I looked for one of 11 crystals that contain boron with a cohesive energy of 4.07 eV/atom within 0.05 eV/atom, calculating the candidates one by one with AFQMC in the unnamed code with VASP 6.6.1. Bear in mind that the structures were relaxed with a different method, HSE06, before these runs.

We already have the mean atomic mass for all of them, as listed here.

| candidate | mean atomic mass (u) |
|---|---|
| LiBS2 (I-42d) | 20.5 |
| BAs (wurtzite) | 42.9 |
| B4AsP3 (Cm) | 26.4 |
| LiAgB2O4 (I-4) | 25.1 |
| BP (wurtzite) | 20.9 |
| B2AsP (Cm) | 31.9 |
| AgBS2 (I-42d) | 45.7 |
| AlB2SbP2 (P3m1) | 38.7 |
| AlB2SbAs2 (P3m1) | 53.4 |
| LiAgB2Se4 (I-4) | 56.5 |
| LiAgB2S4 (I-4) | 33.1 |

Past results for crystals that contain boron show the mean atomic mass and cohesive energy moving in opposite directions for the most part, with a higher mean atomic mass generally meaning a lower cohesive energy. That shaped the order of the search.

I started with LiAgB2S4, which came out at 4.24 eV/atom. Being above the target, this pointed towards a higher mean atomic mass, so I took AlB2SbP2 next, with a mean atomic mass of 38.7 u, and got 4.34 eV/atom. AlB2SbP2 went the wrong way, contrary to the rule of thumb, which shows that the mean atomic mass is not the whole story. Since the result is above the target, I picked AgBS2, whose mean atomic mass is higher, at 45.7 u. It came out at 4.10 eV/atom. With 4.10 eV/atom, AgBS2 is within range of 4.07 eV/atom, which ended the search after three runs.